### Dependence of the density of Zr4AlN3 (P6_3/mmc) on the pressure

This section describes how I searched for the pressure at which the density of Zr4AlN3 (P6_3/mmc) equals 6.46 g/cm³ within 0.02 g/cm³, with calculations at the PET-OMAD-S level in UPET 0.3.1. Only 0, 2.5, 5, 7.5 and 10 GPa can be used as settings.

Starting at 7.5 GPa, I obtain 6.73 g/cm³. I found the value to be too high. As pressure raises the density, the next setting to try was 2.5 GPa, and it gave 6.56 g/cm³. Drawing a straight line through the two most recent results puts the target at roughly -0.4 GPa. The nearest setting I can use is 0 GPa. It gives 6.47 g/cm³. This falls within the tolerance, which ends the search after three runs.